Which biaxial strain in the (001) plane gives InAlSb2 (P-4m2) the mean nearest-neighbour distance we want?

The task is to find the biaxial strain in the (001) plane at which InAlSb2 (P-4m2) has a mean nearest-neighbour distance of 2.706 Å, within 0.001 Å. I use PET-OMAD-S in UPET for the calculations. Runs are available at -2.25, -1.5, -0.75 and 0 % and at no other setting.

The first calculation is at 0 %. It gives 2.713 Å. The current result is too high. I use the fact that stretching a crystal usually moves its atoms apart to choose the side, and run −1.5 %. The result is 2.699 Å. Drawing a straight line through the last two results, I expect the target near −0.75 %. I run the closest available setting, −0.75 %, and get 2.706 Å. This meets the target of 2.706 Å within the tolerance, and the search stops.